Here we search among crystals. There are 16 crystals that contain phosphorus to choose from. We want a transverse speed of sound of 3.3 km/s (within 0.1 km/s). Each calculation uses VASP 6.6.1 with PBE and covers one candidate. We already know the mean atomic mass for every candidate. Here it is:

```
candidate,mean atomic mass (u)
Ca3GeP (Pm-3m),44.8
GaP (zinc blende),50.3
LaP (rock salt),84.9
Al2GaAsP2 (Imm2),43.4
BaZnPF (P4/nmm),63.2
Ca6BiPCl6 (P4/mmm),49.5
B6As2PN3 (P31m),24.0
In2SbP (P-4m2),95.6
Al3P2N (P3m1),26.2
InP (NiAs type),72.9
RbPb2PBr2 (P-6m2),115.1
Al3InSb2AsP (Pmm2),68.1
Al2GaAs2P (I-4m2),50.8
GaIn4As3P2 (Imm2),81.6
In4PN3 (P-43m),66.5
Al4As3P (R3m),45.5
```

For crystals that contain phosphorus, past results show a trend. When the mean atomic mass is higher, the transverse speed of sound is mostly lower. We let this guide the search.

We start with Al3InSb2AsP. The result is 2.8 km/s. Since the value is too low, a crystal with a lower mean atomic mass is chosen next. This is Al2GaAs2P, with 50.8 u, and it gives 3.4 km/s. This crystal is the one we were looking for.